**The shear modulus across crystals of the NiAs type: finding a match**

In this exercise we look among 9 crystals of the NiAs type for one with a shear modulus of 32.04 GPa, within 2.00 GPa. The shear modulus is calculated for one candidate at a time with PBE in VASP.

For every candidate the volume per atom is known from earlier calculations, and the table below summarises these values.

```json
[
  {"candidate": "YN", "volume per atom (Å³)": 15.10},
  {"candidate": "LaBi", "volume per atom (Å³)": 38.17},
  {"candidate": "LaAs", "volume per atom (Å³)": 30.66},
  {"candidate": "PtSb", "volume per atom (Å³)": 21.42},
  {"candidate": "PbS", "volume per atom (Å³)": 27.27},
  {"candidate": "TiAs", "volume per atom (Å³)": 17.79},
  {"candidate": "NiSi", "volume per atom (Å³)": 12.85},
  {"candidate": "NiGe", "volume per atom (Å³)": 14.24},
  {"candidate": "PdSi", "volume per atom (Å³)": 15.89}
]
```

The choice of candidates is guided by earlier results for crystals of the NiAs type, in which a larger volume per atom mostly comes with a lower shear modulus.

As a first candidate we take TiAs, which gives 64.01 GPa. Too high. A crystal with a larger volume per atom should bring us closer, so we try LaAs with 30.66 Å³, which gives 32.72 GPa. This matches the target of 32.04 GPa, so the search stops after two runs.